We sought the thickness of a film with (11-20) faces at which the electron affinity of BP (wurtzite) reaches 4.34 eV, within 0.04 eV, using LAK calculations in VASP. All calculations were performed on structures relaxed beforehand with PBE. Only the settings 4.8, 8, 11.2 and 14.4 Å are accessible in the present set of runs.

A first calculation at 8 Å results in 4.51 eV. To establish a direction after this too-high value, we calculated at 4.8 Å, obtaining 5.51 eV.

That step moved away from the target. Reversing direction to 11.2 Å yields 4.45 eV. Moving further in the same direction, to 14.4 Å, yields 4.35 eV. The result agrees with the target of 4.34 eV within the tolerance, so the search stopped here.

For completeness, the table below gives every run described above in chronological order.

```
thickness (Å)  electron affinity (eV)
8                                4.51
4.8                              5.51
11.2                             4.45
14.4                             4.35
```